Biaxial strain in the (0001) plane as a means of setting the volume per atom of NiAs (NiAs type)

For NiAs (NiAs type), we seek the biaxial strain in the (0001) plane that yields a volume per atom of 13.46 Å³ to within 0.03 Å³, by means of LDA calculations in GPAW. The settings considered here are limited to -2, -1, 0, +1 and +2 %.

The search begins at 0 %, where the value is 13.52 Å³.
The present value is too high. Because stretching a crystal usually gives it more volume, the appropriate next setting is −1 %, and this yields 13.38 Å³.
No admissible setting is found: −1 % and 0 % are neighbouring settings whose results bracket 13.46 Å³, but neither lies within the tolerance. The nearest result, 13.52 Å³, is obtained with 0 %, and a straight line between the two results reaches the target at about −0.4 %.